## Screening crystals of space group F-43m for a target minimum direct gap

Out of 10 crystals of space group F-43m, the goal is one with a minimum direct gap of 6.30 eV, within 0.10 eV. Candidates are calculated one after another with rSCAN in VASP 6.6.1. Before these calculations, the structures had been relaxed with a different method, PBEsol. The mean atomic mass of each candidate, known in advance, is listed here.

```
candidate	mean atomic mass (u)
CsRbPbCl6	71
TiSiO4	23
SiCO4	17
CaTiSnPbO6	51
CaTaBiO6	58
BaMgZrTiO6	40
CaHfSnPbO6	64
CsRbTiCl6	53
CaZrSnPbO6	55
SiGeO4	27
```

For crystals of space group F-43m, previous results suggest that the mean atomic mass and the minimum direct gap tend to move in opposite directions. So a candidate with a higher mean atomic mass is likely to have a smaller minimum direct gap. The first candidate is BaMgZrTiO6, and its minimum direct gap comes out at 2.18 eV. That is too low, so the next candidate should have a lower mean atomic mass: TiSiO4, with 23 u. It gives 4.75 eV. Too low. A lower mean atomic mass should help, so SiCO4 is next, with a mean atomic mass of 17 u, and it gives 6.27 eV. So this crystal is the one, found after three runs.